We look for the share of Ti replaced by Hf that brings the transverse speed of sound of TiB2 (P6/mmm) to 7.7 km/s, with a tolerance of 0.2 km/s, using PBEsol calculations in Quantum ESPRESSO. The runs are restricted to 0, 33.3, 66.7 and 100 %, and no other settings can be used.

We start at 33.3 %, which gives 6.1 km/s. The result is below the target. To find which way to go, we make a second run at 100 %, which gives 4.7 km/s. Moving this way made things worse, so the next run is at 0 %, on the opposite side. It gives 7.7 km/s. That is within the tolerance, so the search finishes after three runs.

For reference, all of the runs are collected in the following table in the order they were made.

```
share replaced (%)	transverse speed of sound (km/s)
33.3	6.1
100	4.7
0	7.7
```